## TiW (Cmmm): the strain along [010] under uniaxial stress that gives a chosen volume per atom

At which strain along [010] under uniaxial stress does the volume per atom of TiW (Cmmm) reach 16.01 Å³, within 0.01 Å³? Calculations with PBE in GPAW answer this. Calculations can be done at -3, -1.5, 0, +1.5 and +3 % and at no other setting.

The first value, obtained at +3 %, is 16.30 Å³. It is known that stretching a crystal usually gives it more volume. With the current value too high, the search continues at 0 %, which yields 16.16 Å³.

A linear estimate from the last two runs puts the target at about -3.2 %. The nearest available setting, -3 %, gives 16.01 Å³. The result lies close enough to 16.01 Å³, so the search stops after three runs.